## Searching among crystals of space group Amm2 for a crystal with a set formation energy

Using LDA in SIESTA, I calculate the formation energy of 11 crystals of space group Amm2 one at a time until one reaches −2.849 eV/atom within 0.100 eV/atom. For every candidate, the mean atomic mass is known in advance and given below.

```
candidate	mean atomic mass (u)
Ca4Mg7Zn	33.0
W2MoSiC2	86.0
Sr2Zr2Te3Se3	97.7
NaNbO3	32.8
SnPbSbH	112.2
MgSb2	89.3
Ta2VCN2	75.5
HgPb3Te3Se	160.5
SrCaRu2O6	42.6
TaNbO5	50.6
LiNbO3	29.6
```

The choice follows what earlier results show for crystals of space group Amm2, namely that the formation energy tends to rise with the mean atomic mass. My first run is for SnPbSbH, and the result is 0.187 eV/atom. That is too high, so I take a crystal with a lower mean atomic mass next: LiNbO3, whose mean atomic mass is 29.6 u. It gives −2.861 eV/atom. That matches the target of −2.849 eV/atom within the tolerance, and I stop after two runs.